Finding the biaxial strain in the (001) plane that gives Sc3InN4 (C2/m) a chosen density

The goal is a density of 5.552 g/cm³ for Sc3InN4 (C2/m), with a tolerance of 0.010 g/cm³. We vary the biaxial strain in the (001) plane and calculate each case with PBE in VASP 6.6.1. The available settings are limited to -3, -2, -1 and 0 %. Other settings cannot be computed.

We start at 0 %. The result is 5.326 g/cm³.
Here the result is too low. Since stretching a crystal usually lowers its density, we can tell where to look rather than guess. The next run uses -1 %, and it yields 5.398 g/cm³.
A linear estimate from the last two runs puts the target at about -3.1 %. The closest setting we can use is -3 %, and it gives 5.546 g/cm³.
This meets the target of 5.552 g/cm³ within the tolerance. The search took three runs.